# Which pressure gives Ba2SnO4 (I4/mmm) the wanted lattice parameter a

Runs with PBEsol in VASP 6.6.1 were used to locate the pressure at which the lattice parameter a of Ba2SnO4 (I4/mmm) equals 4.124 Å to within 0.004 Å. Only 0, 1.5, 3 and 4.5 GPa are available as settings for the runs.

At 0 GPa, the first calculation gives 4.153 Å. So far the value is too high. The next setting follows from the fact that pressure usually shortens the lattice parameters, which points to 1.5 GPa. Its result is 4.134 Å. Still short of the target, though moving the right way. A run further on at 3 GPa gives 4.115 Å. Settings 1.5 GPa and 3 GPa are neighbours, and their results enclose 4.124 Å. Neither is close enough. The nearest result is 4.115 Å, from 3 GPa. Drawing a straight line between the two, the target would be reached near 2.3 GPa.